Finding the share of Ga replaced by Al that gives GaBN2 (R3m) a chosen density

This protocol describes a search for the share of Ga replaced by Al at which the density of GaBN2 (R3m) equals 4.0 g/cm³ within 0.1 g/cm³. All runs use PBEsol in Quantum ESPRESSO 7.5. Each run must use one of the settings 0, 33.3, 66.7 and 100 %. Other settings are not available.

We start at 33.3 % and obtain 4.6 g/cm³. Too high. To learn the direction, we make a second run at 66.7 %, which yields 4.0 g/cm³. With 4.0 g/cm³ at 66.7 %, the target of 4.0 g/cm³ is reached. In total, two runs were needed.